Pressure as a control parameter for the lattice parameter c of TaNbSiGe (Pmm2)

The pressure at which the lattice parameter c of TaNbSiGe (Pmm2) reaches 4.8733 Å, within 0.0040 Å, was determined from PBEsol calculations performed with VASP. No runs are possible at settings other than 0, 1.5, 3 and 6 GPa.

At 0 GPa, a value of 4.9533 Å was obtained. The value obtained so far was too high. Since pressure usually shortens the lattice parameters, the search moved to 3 GPa, which gave 4.9128 Å.

A linear estimate based on the last two results places the target near 5.9 GPa. The closest available setting is 6 GPa, at which 4.8760 Å was obtained. The target of 4.8733 Å is thus met within the tolerance, and the search was concluded after three runs.